I want to find which of the 14 films that contain nickel reaches a maximum atomic spin moment of 2.708 μB, within 0.100 μB. To answer this I calculate one candidate at a time with PBEsol in GPAW. The table below lists the density of states near the Fermi level of each candidate from earlier calculations.

| candidate | crystal structure | film | DOS within 0.2 eV of the Fermi level (states/eV per atom) |
|---|---|---|---|
| Ni3Pd2(001) | – | 9 Å, Pd at the surface | 1.512 |
| CoNi2CuPt(001) | – | 12 Å, Pt at the surface | 1.339 |
| Ni3Pd(110) | Pmmm | 4.1 Å | 1.886 |
| Fe2NiSi(110) | F-43m | 3.9 Å | 0.785 |
| Ni2Pt(001) | P2/m | 18.8 Å | 1.614 |
| CoNi2(0001) | CdI2 type | 12.0 Å | 1.263 |
| NiRh4(110) | – | 13 Å, Ni at the surface | 1.544 |
| MnCoNiPd(110) | Pmm2 | 6.4 Å | 0.959 |
| Mn3Ni2S5(001) | – | 12 Å, Ni at the surface | 0.605 |
| FeNi(11-20) | R-3m | 7.4 Å | 1.048 |
| MnFe2Ni3(001) | P2/m | 6.1 Å | 1.200 |
| FeNi2Pt(110) | Imma | 4.2 Å | 1.086 |
| CoNi2Cu(001) | – | 8 Å, Co at the surface | 1.441 |
| Co2NiCu3(11-20) | – | 7 Å, Ni at the surface | 1.015 |

Earlier results for films that contain nickel show that those with a higher density of states near the Fermi level mostly have a smaller maximum atomic spin moment. This relation guides the choice among the candidates. I began with Ni2Pt(001). Its maximum atomic spin moment comes out as 0.852 μB. That is too low, so the next candidate should have a lower density of states near the Fermi level. I chose Co2NiCu3(11-20), whose density of states near the Fermi level is 1.015 states/eV per atom. It gives 1.607 μB. Below the target, so next comes Mn3Ni2S5(001), whose density of states near the Fermi level is lower at 0.605 states/eV per atom. It gives 3.726 μB. A straight line through the last two points gives a target density of states near the Fermi level of roughly 0.802 states/eV per atom. Among those left, Fe2NiSi(110) is closest at 0.785 states/eV per atom, and its result is 2.746 μB. That matches the target of 2.708 μB, and the search ends after four runs.